This search fixes the share of Si replaced by Ge for which Si3N4 (P6_3/m) reaches a band gap of 2.48 eV, give or take 0.10 eV. Calculations: PBEsol+D3, GPAW 26.7.0. The structures come from an earlier relaxation with PBEsol, a different method from the one used here. The setup allows runs at 0, 16.7, 66.7, 83.3 and 100 % and at no other settings.

We start at 66.7 % and get 2.83 eV. The result lies above the target. To find out which way to go, we run at 100 % and get 2.08 eV.

We fit a straight line to the last two runs, which hits the target near 82 %. The run at 83.3 %, closest to that, gives 2.47 eV. That is within the tolerance. The search takes three runs in total.